Which of 9 crystals that contain selenium has a density of 4.7 g/cm³, to within 0.2 g/cm³, is determined by calculating one candidate after another with PET-OMAD-S in UPET 0.3.1. For all candidates, the mean atomic mass is available beforehand. The values are listed below.

| candidate | structure | mean atomic mass (u) |
|---|---|---|
| InTlSeS | P4/mmm | 107.6 |
| ZnCdSe2 | R3m | 83.9 |
| Sn2SeS3 | Imm2 | 68.8 |
| Mg2Zn4Se5S | P3m1 | 61.4 |
| Sb4Te3Se3 | C2/m | 110.7 |
| GeSe | Pnma | 75.8 |
| Lu4SeS3 | Pm-3m | 109.4 |
| MgHgSnSe2S2 | C2 | 80.8 |
| HgSe | rock salt | 139.8 |

In earlier results for crystals that contain selenium, the mean atomic mass and the density mostly increase together. This relation, limited to crystals that contain selenium, served as a guide in the search.

The search is started with GeSe, which gives 5.8 g/cm³. As the value exceeds the target, a candidate with a lower mean atomic mass is chosen, namely Mg2Zn4Se5S (61.4 u), which yields 4.4 g/cm³. A linear estimate from the two most recent results points to a mean atomic mass of about 64.5 u. The nearest remaining candidate is Sn2SeS3, with 68.8 u, for which 4.8 g/cm³ is obtained. This crystal is thus the one sought, and no further candidates were calculated. In total, three runs were made.